The task: find the strain along [0001] under uniaxial stress that gives MgCd5Te3Se3 (P3m1) a band gap of 1.06 eV, within 0.01 eV. We calculate with HSE06@PBE in GPAW 26.7.0. PBEsol provides the relaxed structures. The calculations here start from them. The runs exist for -1, -0.5, 0, +0.5 and +1 %, and for no other settings.

The first run, at 0 %, gives 1.04 eV. We fall short of the target. A second run at +0.5 % shows the direction. It gives 1.02 eV. We draw a straight line through the last two results. It hits the target near −0.50 %. We run at −0.5 %, the closest setting, and get 1.07 eV. That is close enough to 1.06 eV, and we stop here after three runs.